Among 13 crystals of the CsCl type, I looked for one with a shear modulus of 24.81 GPa within 2.00 GPa, calculating the shear modulus with r2SCAN in VASP 6.6.1 for one candidate at a time.

Earlier calculations provide the mean nearest-neighbour distance for each of the candidates. These values are collected in the table below.

| candidate | mean nearest-neighbour distance (Å) |
|---|---|
| YRh | 2.9613 |
| CsI | 3.9956 |
| TaW | 2.7975 |
| ThAs | 3.1618 |
| YAu | 3.1066 |
| ScNi | 2.7294 |
| MnSi | 2.3959 |
| ScRh | 2.7844 |
| CaIn | 3.3290 |
| TaNb | 2.8608 |
| GaIr | 2.6233 |
| LuRu | 2.8759 |
| CaHg | 3.2581 |

Among crystals of the CsCl type, a larger mean nearest-neighbour distance has in earlier calculations mostly gone together with a lower shear modulus, and I relied on this to choose the next candidate.

The search opened with ThAs, which yielded 35.90 GPa. Since the result is above the target, the next candidate was CaIn, with a larger mean nearest-neighbour distance of 3.3290 Å. This gave 24.18 GPa. This agrees with 24.81 GPa within the tolerance, so no further candidates needed to be examined.